Reaching a target density in ZnIn2Te4 (I-4) by adjusting the pressure

Which pressure gives ZnIn2Te4 (I-4) a density of 5.861 g/cm³, within 0.040 g/cm³? Calculations with PBEsol, carried out in the unnamed code, settle this. Runs can be carried out at 0, 1.5, 3 and 6 GPa, and at no other setting.

The search begins at 1.5 GPa, which yields 6.107 g/cm³. Because pressure raises the density, the search can respond to a value that is too high in a definite way. It continues with 0 GPa. That run gives 5.838 g/cm³.

This meets the target of 5.861 g/cm³ within the tolerance. Two runs were needed in total. Interpolation between the calculated points gives about 0.13 GPa for a value of exactly 5.861 g/cm³.